## Which of the crystals of space group C2/m has the wanted Debye temperature

The task is to find, among 14 crystals of space group C2/m, a crystal with a Debye temperature of 665 K, to within 10 K. Each candidate is calculated separately with rigid-ion Morse in LAMMPS 22 Jul 2025.

For each candidate the volume per atom is already known from previous calculations, as shown below.

| candidate | volume per atom (Å³) |
|---|---|
| Zn2GeSnO6 | 11.49 |
| Al4SiO8 | 9.24 |
| Zr3GeO8 | 11.90 |
| Al4GeO8 | 9.57 |
| Ca2Ge3O8 | 11.83 |
| BaCa3O4 | 15.18 |
| Li2TiCoO4 | 9.31 |
| GeO2 | 9.90 |
| BaZr2O5 | 15.35 |
| Ba4TiSnO8 | 15.83 |
| MgZn4O5 | 9.15 |
| MgZnSiO4 | 10.58 |
| Ca2ZrTiO6 | 12.23 |
| Mg4ZrTiO8 | 11.52 |

Among crystals of space group C2/m, a larger volume per atom has mostly gone with a lower Debye temperature in earlier results. The search uses this to choose candidates. The first candidate is BaZr2O5. Its Debye temperature comes out as 468 K. The value is too low. Zr3GeO8, with a smaller volume per atom of 11.90 Å³, comes next and gives 688 K. A straight line through the last two results puts the target at a volume per atom of about 12.26 Å³. Of those left, Ca2ZrTiO6 comes nearest (12.23 Å³), and it gives 665 K. This crystal meets the target of 665 K, and the search stops here.